Finding the biaxial strain in the (0001) plane that gives SiO2 (P3_221) a chosen strain normal to the plane

This section searches for the biaxial strain in the (0001) plane that brings the strain normal to the plane of SiO2 (P3_221) to −0.54 %, to within 0.06 %, using BKS calculations in LAMMPS. Calculations can be run only at the settings -2, -1, +1 and +2 %, so the answer has to be taken from among these values.

The first run, at −2 %, gives 0.61 %.

Here the value is too high, and a crystal that is stretched in a plane usually gets thinner across it. This points to +1 % as the next setting, which yields −0.29 %.

Drawing a straight line through the two latest points puts the target at roughly +1.8 %. At +2 %, the nearest available setting, the result is −0.56 %.

This meets the target of −0.54 % within the tolerance, and no further runs are needed.